Here's the question. We have 9 crystals of space group I4/mmm. Which one has a maximum zone-centre phonon frequency without LO shift of 256.5 cm⁻¹, within 6.0 cm⁻¹? We calculate the maximum zone-centre phonon frequency without LO shift with PBEsol in SIESTA, one candidate at a time. For each candidate we already know the mean atomic mass. Here it is:

\begin{tabular}{lr}
\hline
candidate & mean atomic mass (u) \\
\hline
Nb2Ru & 95.6 \\
NaZn2Al2 & 41.5 \\
Cr2Al & 43.7 \\
NiCuSn & 80.3 \\
KZn2Al2 & 44.8 \\
RbZn2Al2 & 54.0 \\
Al3Mo & 44.2 \\
CsZn2Al2 & 63.5 \\
Ca2ZnH6 & 16.8 \\
\hline
\end{tabular}

Earlier results on crystals of space group I4/mmm tell us something. Mean atomic masses and maximum zone-centre phonon frequencies without LO shift mostly move in opposite directions there. A higher mean atomic mass points to a lower maximum zone-centre phonon frequency without LO shift. That guides the search.

1. For Al3Mo, the maximum zone-centre phonon frequency without LO shift is 386.1 cm⁻¹. That's our starting point.
2. The value is too high, so we move to a higher mean atomic mass. We take KZn2Al2 (44.8 u) and get 285.2 cm⁻¹.
3. Too high. So next we want a higher mean atomic mass. That's RbZn2Al2, at 54.0 u. It gives 254.5 cm⁻¹.

That matches 256.5 cm⁻¹. This is the one. It took three runs.